Determination of the biaxial strain in the (001) plane required for a target density in TaAgO3 (cubic perovskite)

The density of TaAgO3 (cubic perovskite) was calculated with UPET at the PET-OMat-S level for several values of the biaxial strain in the (001) plane, until a value of 8.266 g/cm³ was reached within 0.040 g/cm³. Runs can be performed only at the settings 0, +1.5, +3 and +4.5 %, and no intermediate values are accessible.

The first calculation, performed at 0 %, yielded 8.757 g/cm³. The value obtained so far was too high. Since stretching a crystal usually lowers its density, the search moved to +3 %, which gave 8.369 g/cm³. From a straight line through the two most recent points, the target is expected at about +3.8 %. The run at +4.5 %, the nearest available setting, yielded 8.174 g/cm³. Although the target of 8.266 g/cm³ is bracketed by the results for the neighbouring settings +3 % and +4.5 %, both deviate from it by more than the tolerance. The best agreement is found for +4.5 %, with 8.174 g/cm³. By linear interpolation, the target would be reached at roughly +3.8 %.